**Looking for the biaxial strain in the (001) plane that gives NbSiAs (P4/nmm) the wanted mean nearest-neighbour distance**

At which biaxial strain in the (001) plane does the mean nearest-neighbour distance of NbSiAs (P4/nmm) come to 2.61 Å, give or take 0.01 Å? We answer this with PBEsol runs in VASP. The available settings are limited to -2, -1, 0, +1 and +2 %, and the answer must be sought among these.

The first run, at 0 %, gives 2.59 Å. With the value too low and knowing that stretching a crystal usually moves its atoms apart, we step over to +2 %. That run gives 2.63 Å. From a straight line through the two latest results, the target should be near +1.0 %. At +1 %, the closest option, the result is 2.61 Å. Close enough to 2.61 Å, so we're done.